## Setting the mean nearest-neighbour distance of GeSn (zinc blende) by pressure

This search determines the pressure that brings the mean nearest-neighbour distance of GeSn (zinc blende) to 2.6214 Å (tolerance 0.0030 Å). Each run is a MACE-MPA-0 calculation in MACE 0.3.16. Runs are available only at 0, 1, 2 and 4 GPa.

Run 1 at 0 GPa: 2.6447 Å.

The result so far is too high. Since pressure usually brings the atoms closer together, the next run uses 1 GPa, which gives 2.6292 Å.

The last step went the right way but not far enough, so the next run is at 2 GPa. It gives 2.6163 Å.

The target of 2.6214 Å lies between the results for the neighbouring settings 1 GPa and 2 GPa, but neither is within the tolerance. The closest is 2 GPa, with 2.6163 Å. A straight line between the two results reaches the target at about 1.6 GPa.